Search over strain along [100] under uniaxial stress for a target volume per atom in ZrTiPb2O6 (I4mm)

The aim is to determine the strain along [100] under uniaxial stress for which ZrTiPb2O6 (I4mm) attains a volume per atom of 14.194 Å³, within a tolerance of 0.010 Å³. The calculations are carried out in Quantum ESPRESSO with PBE. Calculations are available only at the following settings: -1, 0, +1 and +2 %.

The search begins at 0 %, where the result is 14.032 Å³. The value is too low, and one run alone does not indicate how the setting should change. A second calculation at -1 % yields 14.198 Å³. The result is within the tolerance, so no further run is needed. In total, two runs were made.